Goal of this search: a volume per atom of 26.782 Å³ for In2AsP (Pmn2_1), with a tolerance of 0.009 Å³. The setting varied is strain along [100] under uniaxial stress. Calculations use SevenNet-0+D3(BJ) in SevenNet 0.13.0. Each run must use one of the listed settings. These are -1, -0.5, 0, +0.5 and +1 %.

Run one is at 0 %. It yields 26.765 Å³. We know that stretching a crystal usually gives it more volume. The current value is too low. This points to +1 % as the next setting. The result is 26.857 Å³.

The target lies between the results at 0 % and +1 %. So +0.5 %, between the two, comes next. It gives 26.812 Å³. Between 0 % and +0.5 % lies the target, 26.782 Å³. These two settings are neighbours. Yet neither result is within the tolerance. The nearer one is 0 %, giving 26.765 Å³. Drawing a straight line between them, the target is reached at about +0.18 %.

The next table collects the runs described above. Their order is the order in which they were made.

| strain (%) | volume per atom (Å³) |
|---|---|
| 0 | 26.765 |
| 1 | 26.857 |
| 0.5 | 26.812 |